Crystals that contain zirconium and their mean nearest-neighbour distances: finding the one we needed

The question was which of 12 crystals that contain zirconium had a mean nearest-neighbour distance of 2.87 Å, within 0.02 Å. We calculated the mean nearest-neighbour distance one candidate at a time, with MACE-MPA-0 in MACE. The mean atomic mass of every candidate was already known and was listed as follows.

```
candidate,mean atomic mass (u)
ZrC (P6_3/mmc),52
Zr3Sn (Pm-3n),98
Zr3TaC4 (P-6m2),63
ZrWC2 (R-3m),75
ZrHfSi2 (P2_1/m),81
Zr2Ru2AsP (P-6),82
Zr3NbC2N2 (R-3m),52
Zr2TiTaO8 (C2/m),45
ZrHfGe2O6 (P4/mmm),51
La2Zr3ZnO10 (I-4m2),49
ZrZn4As2P2 (P4/mmm),63
ZrHf2CrN4 (Pmm2),70
```

Earlier work on crystals that contain zirconium had shown that a higher mean atomic mass mostly meant a larger mean nearest-neighbour distance, so we chose accordingly.

1. Our first calculation was for Zr2Ru2AsP and gave a mean nearest-neighbour distance of 2.57 Å.
2. With the result below the target, we chose Zr3Sn, which had a higher mean atomic mass at 98 u, and got 2.88 Å.

So this crystal was the one, and the search ended.